For ZnO (zinc blende), the biaxial strain in the (110) plane is sought at which the density comes to 5.748 g/cm³ (within 0.010 g/cm³). The runs use WC in GPAW. Runs are possible only at the following settings: -4.5, -3, -1.5 and 0 %.

The first run, at −4.5 %, gives 6.009 g/cm³. −1.5 % is chosen next, because the value is too high and stretching a crystal usually lowers its density. It gives 5.832 g/cm³. A straight line through the last two runs reaches the target at about −0.1 %. The nearest available setting is 0 %, which gives 5.747 g/cm³. The result is close enough to 5.748 g/cm³, and the search is complete after three runs.

In order, the runs were as follows.

```
strain (%)  density (g/cm³)
−4.5                  6.009
−1.5                  5.832
0                     5.747
```